## Searching crystals that contain silicon for a wanted refractive index

The aim here is to find, among 15 crystals that contain silicon, one with a refractive index of 2.62 to within 0.03. Each candidate is calculated in turn using PBE+D3(BJ) in VASP. Earlier calculations give the band gap of each candidate, as listed below.

```
candidate    structure  band gap (eV)
SiGeCO2         C222_1           2.12
SiS2              Ibam           2.63
SiGeN2             R3m           1.72
SiC        zinc blende           1.35
SiSeS             Pbcm           1.98
SiSe2             Ibam           1.48
SiPCl             Ima2           1.40
SiS2          P4_2/nmc           1.54
Si3GeC2O4           C2           2.37
SiS2             I-42d           2.88
GeSiC2           P-6m2           1.34
SiSeS             P3m1           0.59
SiSeS             Ima2           2.00
SiGe3C2O4           C2           1.71
SiS2         CdI2 type           1.33
```

Looking at earlier results for crystals that contain silicon, a larger band gap usually comes with a lower refractive index. The search makes use of this. The first candidate is Si3GeC2O4, with a refractive index of 2.02. Too low, so a smaller band gap is called for. The next choice is SiS2 (CdI2 type), at 1.33 eV, and it yields 2.67. A straight line through the last two results puts the target at a band gap of about 1.41 eV. Of the remaining candidates, SiPCl (1.40 eV) comes closest, and it gives 2.35. With the result below the target, we try GeSiC2, whose band gap of 1.34 eV is smaller. Its result is 3.03. Too high, so a larger band gap is called for. The next choice is SiC, at 1.35 eV, and it yields 2.64. It therefore matches the target of 2.62, and the search is complete.